Runs with PBEsol in VASP 6.6.1 are used to find the biaxial strain in its plane at which the mean nearest-neighbour distance of HfSeS (single layer) equals 2.5687 Å within 0.0009 Å. Calculations are available only at the following settings: 0, +0.8, +1.6 and +2.4 %.

Starting at +1.6 %, the run gives 2.5805 Å. The value so far is too high. Since stretching a crystal usually moves its atoms apart, the next run moves to 0 %, which gives 2.5682 Å. With this value inside the tolerance, no further runs are needed. Between the runs, an interpolation places 2.5687 Å at about +0.065 %.